**Finding a target mean nearest-neighbour distance among crystals of three elements**

Among 13 crystals of three elements, we look for one that reaches a mean nearest-neighbour distance of 2.36 Å, within 0.03 Å, calculating each candidate with PET-OMat-S in UPET. We start from the mean atomic mass of each candidate, which the table gives:

```
candidate         structure  mean atomic mass (u)
CdAuSb         half-Heusler                143.71
InAuSn2             Heusler                137.30
Mn2ZnAu              P4/mmm                 93.06
Zn5CdS6                P3m1                 52.64
Ge12SnC3                 Pm                 64.14
In2HgSe4                I-4                106.59
CuAg2Sn                P3m1                 99.50
CaLi2Ag3              P-3m1                 62.93
Ni3Cu3Si2              R-3m                 52.86
CdNi2Ru             Heusler                 82.72
CsCdF3     cubic perovskite                 60.46
Sc4InN5                Immm                 36.47
CoNi2Ag3                 Cm                 83.32
```

The choice follows a trend from earlier results for crystals of three elements: those with a higher mean atomic mass mostly have a larger mean nearest-neighbour distance.

We begin with Ni3Cu3Si2 and obtain 2.42 Å. Too high, so we pick a crystal with a lower mean atomic mass, namely Zn5CdS6 at 52.64 u. It yields 2.37 Å. So the search ends here, with the crystal it looks for.